The aim here is to find the biaxial strain in the (001) plane at which the maximum zone-centre phonon frequency without LO shift of SiGe3 (P-4m2) reaches 386 cm⁻¹, within 1 cm⁻¹. The calculations use PBEsol in Quantum ESPRESSO 7.5. Only the settings 0, +1.2, +2.4 and +3.6 % were available for the calculations.

We start at 0 %, which gives 393 cm⁻¹.

Because the starting setting was already at the edge of the range, a result that is too high leaves the search with only one direction to move in. Trying +1.2 % next gives 386 cm⁻¹. Since the result now agrees with the target within the tolerance, no further runs are needed.